**Which of the crystals that contain titanium has the wanted static permittivity**

Find which of 8 crystals that contain titanium has a static permittivity within 4.0 of 27.4. Each candidate is calculated in turn, using r2SCAN in the unnamed code.

The following table lists the minimum direct gap for each candidate, taken from earlier calculations.

```
candidate  structure  minimum direct gap (eV)
ZrTiCo2P2      P-4m2                     1.62
Ti2SiGeO8      I-4m2                     3.12
TiGeO4          Cmmm                     1.71
PbTiO3           R3m                     2.73
Ba2ZrTiO6      Fm-3m                     2.81
Sc2TiSnO7         Cm                     4.79
Sr4TiSnO8       C2/m                     3.67
BaTiO3           R-3                     4.02
```

Earlier results suggest that, for crystals that contain titanium, a larger minimum direct gap usually comes with a lower static permittivity, so we choose accordingly.

We begin with Sc2TiSnO7, which gives 11.6. The result is too low, so a crystal with a smaller minimum direct gap comes next: BaTiO3, with a minimum direct gap of 4.02 eV. It gives 16.8. The linear estimate for the minimum direct gap is about 2.45 eV. The nearest candidate left is PbTiO3 (2.73 eV), giving 177.6. A straight line through the last two results puts the target at a minimum direct gap of about 3.93 eV. Of those left, Sr4TiSnO8 is nearest (3.67 eV) and gives 24.8. This is the crystal we were looking for, so the search ends here.